Crystals that contain yttrium screened for a target band gap

This entry records the search for a crystal, among 16 crystals that contain yttrium, with a band gap of 3.936 eV, within 0.200 eV. The band gap is calculated with PBE in ABINIT, one candidate at a time. Earlier calculations provide the formation energy for every candidate, as given in the following table.

```json
[
  {"candidate": "YAlGa2N4", "structure": "P2/m", "formation energy (eV/atom)": -0.565},
  {"candidate": "YSc2InN4", "structure": "P4mm", "formation energy (eV/atom)": -1.268},
  {"candidate": "YCl3", "structure": "P6_3/m", "formation energy (eV/atom)": -2.305},
  {"candidate": "YIn4N5", "structure": "Immm", "formation energy (eV/atom)": -0.083},
  {"candidate": "KYO2", "structure": "R-3m", "formation energy (eV/atom)": -2.738},
  {"candidate": "Y3CuAu2", "structure": "P-3m1", "formation energy (eV/atom)": -0.674},
  {"candidate": "YMgCdAu", "structure": "F-43m", "formation energy (eV/atom)": -0.554},
  {"candidate": "YGa3B4O12", "structure": "R32", "formation energy (eV/atom)": -2.340},
  {"candidate": "YAlRu3Si", "structure": "P6_3/mmc", "formation energy (eV/atom)": -0.501},
  {"candidate": "Y3Sc4AlN8", "structure": "Pm", "formation energy (eV/atom)": -1.650},
  {"candidate": "Li2YScS4", "structure": "C2/m", "formation energy (eV/atom)": -1.828},
  {"candidate": "Y2AlBN4", "structure": "Cm", "formation energy (eV/atom)": -1.045},
  {"candidate": "YBe2N2Cl", "structure": "P-6m2", "formation energy (eV/atom)": -0.968},
  {"candidate": "Y2MgAg2Sn", "structure": "P3m1", "formation energy (eV/atom)": -0.378},
  {"candidate": "Y3Al3Ga2N8", "structure": "P3m1", "formation energy (eV/atom)": -1.009},
  {"candidate": "YVSi2O8", "structure": "I-4m2", "formation energy (eV/atom)": -2.542}
]
```

Earlier results for crystals that contain yttrium show that those with a higher formation energy mostly have a smaller band gap. This trend guides the choice of the next candidate. YIn4N5 is taken as the starting candidate, and its band gap is found to be 0.000 eV. This lies below the target. With its lower formation energy of -2.305 eV/atom, YCl3 is calculated next and gives 3.952 eV. This is close enough to the target of 3.936 eV, and the search concludes with this crystal after two runs.